### Screening crystals of space group R3m by transverse speed of sound

The aim is to find, among 15 crystals of space group R3m, one with a transverse speed of sound of 4.3 km/s, give or take 0.1 km/s. Candidates are calculated one by one with PBEsol in the unnamed plane-wave code. From previous calculations, the mean nearest-neighbour distance of every candidate is known. The table lists them.

| candidate | mean nearest-neighbour distance (Å) |
|---|---|
| ZnS | 2.319 |
| AlGa4Sb5 | 2.648 |
| TaNbMoC2 | 2.145 |
| AlGa4As5 | 2.451 |
| Ga4In3P7 | 2.393 |
| B5SbAs3P | 2.047 |
| AlGa4P5 | 2.356 |
| CuAgSn | 2.665 |
| Hg5Te2Se2S | 2.667 |
| Si9Ge5 | 2.373 |
| TiNbMoC2 | 2.117 |
| Ti2SiN | 2.207 |
| SnPbSeS | 2.915 |
| ZnAl4As4Se | 2.433 |
| Ga4In3As7 | 2.488 |

For crystals of space group R3m, earlier data suggest the mean nearest-neighbour distance and the transverse speed of sound mostly move in opposite directions: a larger mean nearest-neighbour distance usually means a lower transverse speed of sound. This steers the search.

For the first candidate, Ga4In3P7, the calculated transverse speed of sound is 3.0 km/s. Too low, so the next pick has a smaller mean nearest-neighbour distance. That is TaNbMoC2, at 2.145 Å, and it comes out at 3.7 km/s. Below target. Next is B5SbAs3P, chosen for its smaller mean nearest-neighbour distance (2.047 Å), and it gives 4.8 km/s. A straight line through the last two results puts the target at a mean nearest-neighbour distance of about 2.092 Å. Of the crystals left, TiNbMoC2 comes nearest, at 2.117 Å, and gives 4.4 km/s. This crystal meets the target, so the search is done.